Searching crystals with the rock-salt structure for a target electronic permittivity

The search covers 14 crystals with the rock-salt structure and looks for an electronic permittivity of 5.29 ± 0.10. Each candidate gets its own PBE+D3 calculation in Quantum ESPRESSO.

Earlier calculations give the minimum direct gap of each candidate:

```
candidate  minimum direct gap (eV)
LiF                          9.349
SrS                          2.941
CaSe                         2.957
LiCl                         6.486
CaS                          3.148
CaTe                         2.545
NaH                          4.737
LiBr                         5.099
NaCl                         5.066
LiI                          4.421
SrSe                         2.769
MgS                          3.760
SrTe                         2.412
KH                           3.440
```

In crystals with the rock-salt structure, a larger minimum direct gap usually comes with a lower electronic permittivity, according to earlier results. The search relies on this. The first calculation treats SrS and yields 4.67. The result stays under the target. The next candidate, SrTe, has a smaller minimum direct gap (2.412 eV) and gives 6.06. The last two results, joined by a straight line, call for a minimum direct gap near 2.705 eV. Among the candidates left, SrSe at 2.769 eV comes nearest and gives 5.23. That is within the tolerance, so this crystal is the one sought. The search stops here.